I want to find which of 12 films with (0001) faces has a work function of 5.084 eV, within 0.060 eV. I calculate the work function one candidate at a time with PBE in VASP. Earlier calculations give the following mean nearest-neighbour distance for the candidates:

| candidate | crystal structure | film | mean nearest-neighbour distance (Å) |
|---|---|---|---|
| Mn3Ge(0001) | P6_3/mmc | 6.3 Å | 2.51 |
| Sc(0001) | hcp | 5.2 Å | 3.05 |
| Ag3Au(0001) | – | 10 Å, Ag at the surface | 2.92 |
| FeAg2(0001) | – | 14 Å, Fe at the surface | 2.82 |
| LiHg3(0001) | P6_3/mmc | 9.6 Å | 3.06 |
| Co2Ag(0001) | – | 7 Å, Co at the surface | 2.72 |
| NiRe3(0001) | – | 9 Å, Ni at the surface | 2.59 |
| Ag2Au(0001) | CdI2 type | 14.5 Å | 2.92 |
| Ni(0001) | hcp | 6.1 Å | 2.47 |
| VSi2(0001) | P6_222 | 6.4 Å | 2.49 |
| Sc3Cd(0001) | P6_3/mmc | 10.4 Å | 3.13 |
| Mg3Cd(0001) | P6_3/mmc | 7.7 Å | 3.14 |

For films with (0001) faces, earlier results suggest that the work function is mostly smaller when the mean nearest-neighbour distance is larger. I pick the next candidate with this in mind.

For VSi2(0001), the first candidate, I get 4.197 eV. The value falls short, so the next candidate is Ni(0001), with the smaller mean nearest-neighbour distance of 2.47 Å. I get 5.082 eV. The result is close enough to 5.084 eV, which makes this the crystal I was after.